The pressure required for a target density in Al6CuPt2 (P-3m1)

A series of PBEsol calculations with Quantum ESPRESSO 7.5 was used to identify the pressure at which the density of Al6CuPt2 (P-3m1) comes to 7.14 g/cm³, within 0.02 g/cm³. Calculations are available only at the following settings: 0, 2, 4 and 6 GPa.

At 0 GPa, the calculation gives 6.84 g/cm³. Because pressure raises the density, a value that is too low indicates on which side the target lies. The next run was therefore made at 2 GPa and yielded 6.95 g/cm³. The straight line through the last two points meets the target at roughly 5.5 GPa. We therefore ran 6 GPa, the nearest available setting, and obtained 7.15 g/cm³. This lies within the tolerance of the target value, and the search therefore stops here.

The complete set of runs is given in the following table, ordered as they were performed.

| pressure (GPa) | density (g/cm³) |
|---|---|
| 0 | 6.84 |
| 2 | 6.95 |
| 6 | 7.15 |